This entry determines the share of Sn replaced by Ti at which SnO2 (I4_1/amd) attains a bulk modulus of 164.9 GPa, within a tolerance of 2.0 GPa. The calculations use PBE and were run in the unnamed code. Only the settings 0, 25, 50, 75 and 100 % are accessible to calculation.

A first calculation at 25 % yields 150.8 GPa. The value falls short of the target. One run alone does not indicate the direction of change, so a further run follows at 75 %, giving 171.4 GPa. According to a straight line through the last two points, the target lies at about 59 %. Of the available settings, 50 % is nearest. It yields 164.6 GPa. The deviation from the target is within the tolerance, and the search ends here.